Here is how I looked for the thickness of a film with (10-10) faces that brings the surface energy of GaAs (wurtzite) to 0.579 J/m², within 0.004 J/m². All runs used PBEsol in VASP. Keep in mind that the calculations can only be done at 3.5, 6.9, 10.4 and 13.9 Å.

First I tried 10.4 Å and got 0.589 J/m². Since the value was too high and a single run gives no direction, I tried 6.9 Å next and got 0.577 J/m². With that, the target of 0.579 J/m² is met within the tolerance, and the search is done.